Calculations with PBE in VASP are used to find the strain along [11-20] under uniaxial stress that brings the density of Zr5AgSb3 (P6_3/mcm) to 7.86 g/cm³, within 0.01 g/cm³. Calculations are available only at the following settings: -1.6, -0.8, 0, +0.8 and +1.6 %.

The first run, at 0 %, gives 7.93 g/cm³. It is known that stretching a crystal usually lowers its density. As the value is too high, the search moves to +1.6 % and obtains 7.87 g/cm³. The value falls inside the tolerance around the target, 7.86 g/cm³, and the search ends.